# Screening crystals with the rock-salt structure by longitudinal speed of sound

Goal of this workflow: among 11 crystals with the rock-salt structure, find one whose longitudinal speed of sound is within 0.2 km/s of 6.2 km/s. The candidates are calculated one at a time in VASP at the SCAN level. To guide the choice, here is the known mean atomic mass of each candidate.

| candidate | mean atomic mass (u) |
|---|---|
| SnTe | 123.2 |
| LiF | 13.0 |
| PbTe | 167.4 |
| KI | 83.0 |
| ZrC | 51.6 |
| TaC | 96.5 |
| TaN | 97.5 |
| RbF | 52.2 |
| CsF | 76.0 |
| ZrN | 52.6 |
| VC | 31.5 |

In earlier results for crystals with the rock-salt structure, the longitudinal speed of sound was mostly lower where the mean atomic mass was higher. We use that to pick the next candidate.

The first candidate is ZrN, and its longitudinal speed of sound comes out at 8.1 km/s.

Too high, so we pick a candidate with a higher mean atomic mass. KI has 83.0 u and gives 2.7 km/s.

Since we fell short, the next choice is CsF, with a lower mean atomic mass of 76.0 u. Its result is 3.0 km/s.

Summary of the search: the results so far, together with the rule that steered it, place the wanted mean atomic mass between 52.6 u and 76.0 u. None of the candidates left untried falls within those bounds, so the search ends with no match. The closest value came from ZrN, at 8.1 km/s.